Strain along [100] under uniaxial stress as a means to set the energy above the undeformed crystal of AlGaPN (Pmm2)

For AlGaPN (Pmm2), the energy above the undeformed crystal is to reach 1.12 meV/atom, within 0.20 meV/atom. The strain along [100] under uniaxial stress needed for this is found with PBE calculations in GPAW. Values can be obtained at -1, -0.5, +0.5 and +1 %, but not in between.

At +1 %, the first run gives -1.01 meV/atom. The opening run used the extreme setting at one end. Its result was too low. So the search moves inward to -0.5 %. This gives 1.07 meV/atom. That is within the tolerance, so no further run is needed.